To find, among 14 crystals of space group P3m1, the one with a volume per atom of 20.131 Å³, within 0.700 Å³, I calculated the candidates one by one using r2SCAN in VASP 6.6.1.

For every candidate the mean atomic mass was already available, as the table below shows.

```
candidate    mean atomic mass (u)
Ta4GeSnC4                   96.32
Sn7C                       105.37
Zn2CdSnO4                   53.23
Si3SnO8                     27.58
MgZn2O3                     33.84
TiWN                        81.90
TaNb3Mo2C3                  76.40
AlGa5As2N4                  48.46
ZrHf4NbN6                   81.84
Zn2Cd4Se3S3                 76.12
ZnPb2Te2Se                 135.66
TaNbSi3C5                   41.82
Si2Pb                       87.79
PdPtPI                     114.84
```

In earlier results for crystals of space group P3m1, the ones with a higher mean atomic mass mostly have a larger volume per atom too, so I picked candidates with that in mind. To begin with I took ZrHf4NbN6, which gave 11.469 Å³. Since the result was below the target, I moved to PdPtPI, with a higher mean atomic mass of 114.84 u, and got 20.118 Å³. That makes this crystal the one being looked for, and the search stops here.